This entry searches 10 crystals that contain silicon for one with an elastic constant C11 of 207 GPa, within 9 GPa. Each candidate is calculated in turn with MACE-MPA-0 in MACE.

The table below lists the formation energy of each candidate, taken from earlier calculations.

```
candidate          structure  formation energy (eV/atom)
CaSiO3      cubic perovskite                       -2.94
ZrHfTiSiO8               I-4                       -3.31
Pd6SiGe2                 P-6                       -0.59
FeNi2Si              Heusler                       -0.24
CoIrSi4                 R-3m                       -0.48
SiGe2Pb3                P3m1                        0.32
NbWSi4                P4/mmm                       -0.42
Ta2MoSi6              I4/mmm                       -0.45
IrRuSi4                 R-3m                       -0.40
Mn6SiGeC2             P4/mmm                       -0.17
```

Earlier results for crystals that contain silicon show that those with a higher formation energy mostly have a lower elastic constant C11, which helps guide the choice. Starting with ZrHfTiSiO8, the calculation gives 332 GPa. That is above the target. Next comes CaSiO3, with a higher formation energy of -2.94 eV/atom, and it gives 369 GPa. CaSiO3 breaks the rule of thumb, moving away from the target. So the formation energy is only a rough guide, and the search goes on from here. Since the result is above the target, a crystal with a higher formation energy comes next. Pd6SiGe2, at -0.59 eV/atom, gives 202 GPa. That is close enough to 207 GPa, which makes this the crystal the search was after.